### Tuning the mean nearest-neighbour distance of ReMoS4 (P-6m2) by varying the pressure

The aim was a mean nearest-neighbour distance of 2.3920 Å for ReMoS4 (P-6m2), within 0.0008 Å, by varying the pressure. Calculations used PBE+D3(BJ) in GPAW. Only 0, 2, 4 and 6 GPa are available as settings for the runs.

A first calculation at 0 GPa yields 2.3981 Å. It is known that pressure usually brings the atoms closer together. The result so far was too high, so the next setting was 4 GPa. This gave 2.3869 Å.

From a straight line through the last two results, the target lies at about 2.2 GPa. At 2 GPa, the closest setting, the value is 2.3923 Å. This meets the target within the tolerance. The search required three runs.